Finding a target band gap among films that contain tin

We have 12 films that contain tin. We want one whose band gap is 1.651 eV, give or take 0.080 eV. The band gap comes from r2SCAN calculations in VASP, one crystal after another. Each candidate's mean nearest-neighbour distance has been calculated before. The values are listed below.

\begin{tabular}{lrrr}
\hline
candidate & crystal structure & film & mean nearest-neighbour distance (Å) \\
\hline
SnPb4Se3S2(11-20) & R-3m & 4.2 Å & 2.73 \\
HfSnO4(001) & P2\_1/c & 8.0 Å & 2.00 \\
SnO2(110) & rutile & 6.8 Å & 2.01 \\
SnTe(110) & rock salt & 9.1 Å & 2.97 \\
Mg3SnPb2Se6(010) & C2/m & 12.4 Å & 2.68 \\
Sn3TeSe2(100) & Immm & 8.7 Å & 2.81 \\
Cu3Sn(0001) & P6\_3/mmc & 4.3 Å & 2.59 \\
GeSn(100) & C2/m & 5.4 Å & 2.66 \\
RhSn(001) & P2\_13 & 5.1 Å & 2.64 \\
SnPb4Te3S2(11-20) & R-3m & 6.6 Å & 2.88 \\
SnS2(110) & I-42d & 8.1 Å & 2.34 \\
YSn3(111) & Cu3Au type & 13.4 Å & 3.14 \\
\hline
\end{tabular}

In films that contain tin, mean nearest-neighbour distance and band gap mostly move in opposite directions: a larger mean nearest-neighbour distance goes with a smaller band gap. Earlier results show this, and we use it here.

1. We start with RhSn(001). The result is 0.000 eV.
2. The result is below the target. Next: a crystal with a smaller mean nearest-neighbour distance, namely SnO2(110) (2.01 Å). Result: 1.674 eV.

The result is within the tolerance of the target. We have found the crystal.